Which pressure gives CdS (zinc blende) a density of 4.852 g/cm³? A result within 0.008 g/cm³ counts as a hit. Runs are made with Stillinger-Weber in LAMMPS. Settings in between cannot be run. The allowed settings are 0, 0.5, 1 and 2 GPa.

We begin with 0 GPa. This gives 4.830 g/cm³.

So far the result is too low. Since pressure raises the density, we move to 0.5 GPa. The result is 4.870 g/cm³. No setting meets the tolerance. The neighbouring settings 0 GPa and 0.5 GPa bracket the target of 4.852 g/cm³. The closest result comes from 0.5 GPa and is 4.870 g/cm³. A straight line between the two results gives about 0.28 GPa for the target.